### Zr2NbN3 (P-3m1): finding the biaxial strain in the (0001) plane that gives a chosen volume per atom

The question here is at which biaxial strain in the (0001) plane the volume per atom of Zr2NbN3 (P-3m1) reaches 11.108 Å³, within 0.020 Å³. We answer it with PBEsol calculations in VASP 6.6.1. We were able to run the calculations at -2, -1, 0, +1 and +2 %, and at no other settings.

At 0 %, the starting point, the result is 11.335 Å³. With the value too high, the choice of the next setting follows from the fact that stretching a crystal usually gives it more volume. Accordingly, -1 % is tried next, and it yields 11.219 Å³.

Drawing a straight line through the two most recent points gives roughly -2.0 % for the target. The closest setting we can use is -2 %, and it yields 11.103 Å³. The search is therefore complete after three runs.